For AlBN2 (P-4m2), we search for the biaxial strain in the (001) plane at which the minimum direct gap equals 4.508 eV within 0.020 eV. All runs use mBJ in VASP 6.6.1. A relaxation with PBEsol provides the crystal structures used here. Runs are possible at 0, +1.5, +3 and +4.5 %, and at no other setting.

The search begins at +3 %, which gives 4.320 eV. This falls short of the target, and one point cannot tell the direction. A second run at 0 % gives 4.520 eV. The result meets the target 4.508 eV within the tolerance, and we stop here after two runs. Between the runs, an interpolation places the exact value of 4.508 eV near +0.18 %.